### Matching a wanted volume per atom among crystals that contain hafnium

One by one, 14 crystals that contain hafnium can be calculated with PBEsol in the unnamed code. The question is which of them has a volume per atom of 11.410 Å³, within 0.300 Å³.

The mean atomic masses of all candidates are known from the start:

```
candidate           mean atomic mass (u)
HfNb3O8 (Cmmm)                        49
HfO2 (P2_1/c)                         70
Hf2Al3Rh (R-3m)                       90
Zr3HfSi8 (P-1)                        56
Hf2MnAs2 (Cm)                        112
Hf2Ti2AlN5 (Imm2)                     55
HfRuPb2O6 (P4/mmm)                    79
ZrHfTa2NbC5 (Imm2)                    78
ZrHf2TaSi4 (Pmm2)                     93
HfVO4 (Pmc2_1)                        49
HfPtGe2 (Pmn2_1)                     130
Hf5C2N3 (R-3m)                        96
SrHfTiPbO6 (Pmmm)                     62
ZrHfSiGeO8 (I-4)                      42
```

Among crystals that contain hafnium, a higher mean atomic mass has mostly gone with a larger volume per atom in earlier results, and the search uses this to pick candidates.

The search starts with Hf2Ti2AlN5, whose volume per atom turns out to be 10.117 Å³. That is too low, so the next candidate should have a higher mean atomic mass: HfO2, at 70 u. It gives 11.424 Å³. That is close enough to the target to end the search, after two runs, with this crystal.